The task is to find, among 12 point defects in crystals that contain niobium, one whose change in volume per atom equals 2.8 % within 0.3 %. Each candidate is calculated in turn with VASP 6.6.1 at the PBE+D3(BJ) level. In the following table, the distance to the site's neighbours known from earlier calculations is shown for each candidate.

```
candidate   crystal structure                      defect  mean distance to neighbours (Å)
Nb2SeS3                  P3m1                      25% Ta                            2.526
NbW3Se4S4                P3m1                       25% P                            2.450
NbSbS4                  P-6m2   I-doped, cell of 24 atoms                            3.195
NbTeS                   P-6m2   N-doped, cell of 24 atoms                            2.040
NbInTe2Se2               P2/m                     12.5% I                            3.049
NbSnS4                  P-3m1                      25% Sb                            2.928
NbWTeS3                  P3m1                    16.7% As                            2.581
NbReTeS3                 P3m1  Bi-doped, cell of 24 atoms                            2.927
NbMo3Se4S4               P3m1  As-doped, cell of 36 atoms                            2.554
ZrNbTeS3                 P3m1  Sc-doped, cell of 24 atoms                            2.459
NbMo3Se8                 Pmm2  Te-doped, cell of 24 atoms                            2.704
NbMoS4                   Pmma  Sb-doped, cell of 24 atoms                            2.573
```

The choice is guided by earlier results for point defects in crystals that contain niobium, in which the change in volume per atom is mostly larger where the distance to the site's neighbours is larger. The search is begun with N-doped NbTeS, for which -1.2 % is obtained. The value falls short of the target. Next, Nb2SeS3 with 25% Ta is chosen for its larger distance to the site's neighbours (2.526 Å), and 0.3 % is obtained. Too low a value calls for a larger distance to the site's neighbours, and Bi-doped NbReTeS3, with 2.927 Å, is calculated next, yielding 0.8 %. Since the result is too low, a larger distance to the site's neighbours is required. The candidate I-doped NbSbS4 (3.195 Å) gives 5.6 %. By a straight line through the last two points, the target lies near a distance to the site's neighbours of 3.039 Å. NbInTe2Se2 with 12.5% I, with 3.049 Å, comes closest and gives 2.6 %. This crystal is accordingly taken as the one that was looked for, and no further crystals are examined.